**Which of the crystals that contain zirconium has the wanted mean nearest-neighbour distance?**

Which of 11 crystals that contain zirconium has a mean nearest-neighbour distance of 2.5127 Å, within 0.0300 Å? The mean nearest-neighbour distance is calculated with PBEsol in VASP 6.6.1, one candidate at a time.

Below, the known mean atomic mass of each candidate is listed:

```
candidate	structure	mean atomic mass (u)
ZrTi2SiO8	Cmmm	28.6
ZrRu5N6	P-3m1	56.7
ZrTiW2Si4	Pm	77.4
ZrMoO4	P2_1	41.9
Zr3CN2	P6_3/mmc	52.3
BaNaZrNbO6	F-43m	44.0
ZrP2	P6/mmm	51.1
KLaZrHfO6	F-43m	54.4
CaZr2PbO6	Cmmm	52.6
ZrTaSi2	Pmmm	82.1
ZrPN3	Amm2	32.8
```

In earlier results for crystals that contain zirconium, crystals with a higher mean atomic mass mostly show a larger mean nearest-neighbour distance. That is the rule used here to select candidates. First, ZrMoO4 is calculated, giving 2.0399 Å. Too low. A higher mean atomic mass is needed, so ZrTiW2Si4 (77.4 u) is next, giving 2.5130 Å. That is within the tolerance, so this crystal is the answer, found after two runs.